In this example we had 9 crystals that contain titanium and wanted to find one with a formation energy of -0.64 eV/atom, within 0.04 eV/atom. We calculated the formation energy with r2SCAN+SOC in the unnamed plane-wave code, one candidate at a time.

The following table shows the volume per atom for each candidate, taken from earlier calculations.

| candidate | structure | volume per atom (Å³) |
|---|---|---|
| Ti3N | P6_322 | 13.778 |
| HfTi2N3 | P2_1/m | 10.258 |
| TiTaMo2 | Heusler | 16.188 |
| TiAl6W | P4/mmm | 15.134 |
| TiMo8 | I4/mmm | 15.641 |
| Ti3WC4 | I4/mmm | 10.100 |
| TiAl2Ru | F-43m | 14.307 |
| Ti2Nb4C3 | P-3m1 | 13.752 |
| TiZnRh2 | Heusler | 13.808 |

We used a trend seen in earlier results for crystals that contain titanium: those with a larger volume per atom mostly had a higher formation energy. This guided which candidate we picked.

As the first candidate we took TiTaMo2. The result was -0.11 eV/atom. Since the value was too high, the next candidate needed a smaller volume per atom. We took TiAl2Ru (14.307 Å³), which gave -0.64 eV/atom. The value lay within the tolerance, so this crystal was the one, and the search was complete after two runs.